**Finding the biaxial strain in the (0001) plane that gives Si2GeC (P3m1) a chosen density**

We want the biaxial strain in the (0001) plane that brings the density of Si2GeC (P3m1) to 3.612 g/cm³, to within 0.009 g/cm³. Calculations with PBEsol in GPAW are used to find it. The workflow can run calculations only at 0, +1, +2 and +3 %.

A first run at 0 % yields 3.726 g/cm³. The next run uses +1 %. It was chosen because the value so far is too high and because stretching a crystal usually lowers its density. The result is 3.666 g/cm³. From a straight line through the last two points, the target should lie near +1.9 %. The nearest setting we can use is +2 %, and it gives 3.607 g/cm³. Since this is close enough to 3.612 g/cm³, within the tolerance, no further runs are needed. The search took three runs in total.